Selection by mean nearest-neighbour distance within a set of crystals of space group P-42_1m

Which of the 8 crystals of space group P-42_1m has a mean nearest-neighbour distance of 1.808 Å, within 0.005 Å? To answer this, candidates were calculated one after another with LAK in VASP.

The mean atomic mass of every candidate is known in advance and is given in the following table.

| candidate | mean atomic mass (u) |
|---|---|
| GeSnO4 | 43 |
| SnSiO4 | 35 |
| Sr2MgSi2O7 | 31 |
| ZrSiO4 | 31 |
| SiGeO4 | 27 |
| HfSnO4 | 60 |
| TiSiO4 | 23 |
| Sr2CdSi2O7 | 38 |

Earlier data for crystals of space group P-42_1m suggest that the mean atomic mass and the mean nearest-neighbour distance vary together: where the mean atomic mass is higher, the mean nearest-neighbour distance is mostly larger as well. The choice of candidates followed this pattern.

1. For the first candidate, Sr2CdSi2O7, the calculation gave 1.827 Å.
2. The result lies above the target. The next candidate, Sr2MgSi2O7, has a lower mean atomic mass (31 u) and gave 1.807 Å.

As the value lies within the tolerance, this is the crystal sought, found after two runs.